Finding the biaxial strain in the (0001) plane that gave LaAl2BiO6 (R32) a set mean nearest-neighbour distance

Aim of this series: the biaxial strain in the (0001) plane giving LaAl2BiO6 (R32) a mean nearest-neighbour distance of 2.023 Å within 0.001 Å, found from runs with CHGNet 0.3.0+D3(BJ) in the chgnet package. Only the settings -1.5, -0.75, 0, +0.75 and +1.5 % were available for runs.

First run at 0 %: 2.016 Å.

Since the value was too low and stretching a crystal usually moves its atoms apart, the setting was moved to +0.75 %. That run gave 2.023 Å.

This result was close enough to the target of 2.023 Å, within the tolerance, and the search was finished.